The aim is to find the biaxial strain in the (010) plane that brings the density of NiPt3Si4 (Pm) to 10.700 g/cm³, to within 0.020 g/cm³. Calculations use PBE in VASP. We can run at -2, -1, 0, +1 and +2 % only.

Starting at -1 %, the calculation yields 10.856 g/cm³.

It is known that stretching a crystal usually lowers its density. As the current value is too high, the search moves to +1 % and obtains 10.666 g/cm³.

Next comes 0 %, between -1 % and +1 %, where the target lies. It gives 10.755 g/cm³.

Neither 0 % nor +1 %, which are neighbours among the available settings, gives a result within the tolerance, although 10.700 g/cm³ lies between the two. Of these, +1 % is closer, with 10.666 g/cm³. A linear estimate places the target near +0.6 %.